The question was which of these 12 crystals that contain indium has a volume per atom of 27.4 Å³, give or take 0.6 Å³. I ran the candidates one by one with PET-OMat-S in UPET. Here are the candidates with their known mean atomic masses:

| candidate | mean atomic mass (u) |
|---|---|
| InHg (R-3m) | 157.7 |
| In2CuAuSn4 (P-3m1) | 120.6 |
| Al2Ga5In3As10 (Pm) | 74.8 |
| InNi (P6/mmm) | 86.8 |
| InPdSn (P3m1) | 113.3 |
| AlGaIn2N4 (Aem2) | 47.8 |
| Al2InBN4 (Pm) | 29.5 |
| In6Sb2As2PN (Cm) | 93.9 |
| Al2In2SbAs2P (Cmmm) | 73.3 |
| InSn3 (I4/mmm) | 117.7 |
| GaIn4Sb5 (Imm2) | 113.8 |
| InBiSe2 (R-3m) | 120.4 |

Earlier results for crystals that contain indium show that those with a higher mean atomic mass mostly have a larger volume per atom. I used that to pick the next candidate.

I started with In2CuAuSn4, which gave 26.5 Å³.

The value was too low, so the next candidate needed a higher mean atomic mass. InHg has 157.7 u. Its result was 27.0 Å³.

This one fits, so I stopped here.